The question is which pressure brings the Fermi velocity of MgAg (CsCl type) to 13.060 ×10⁵ m/s, within 0.020 ×10⁵ m/s. Calculations with PBE in FLEUR answer it. Structure relaxation used a different method: PBEsol. The available settings are 0, 4, 8, 12 and 16 GPa. No others can be run.

The first run, at 0 GPa, gives 12.872 ×10⁵ m/s.

The first setting lay at the edge of the range. The resulting value was too low. The search could only continue in one direction. It continued with 4 GPa. The value there is 12.969 ×10⁵ m/s.

The linear estimate from the last two runs is about 7.8 GPa. The closest setting on offer is 8 GPa. The result is 13.055 ×10⁵ m/s.

The value falls inside the tolerance. The search took three runs in all.